Task: find the share of Pb replaced by Cd at which the lattice parameter c of Pb2SeS (P4/mmm) reaches 5.6662 Å, within 0.0030 Å. Calculations use r2SCAN in GPAW 26.7.0. The calculations cover 0, 25, 50, 75 and 100 %. No other settings are available.

First run, at 0 %: 6.0734 Å. The first run used a setting at the end of the range. Its result was too high. Only settings on one side remain. The next run uses 25 %. It gives 5.9370 Å.

A linear estimate puts the target near 75 %. The run at 75 %, the nearest available, gives 5.6669 Å. The target was 5.6662 Å. This result is within the tolerance, so the search stops.

For reference, each run is listed below in sequence.

```
share replaced (%)   c (Å)
0                   6.0734
25                  5.9370
75                  5.6669
```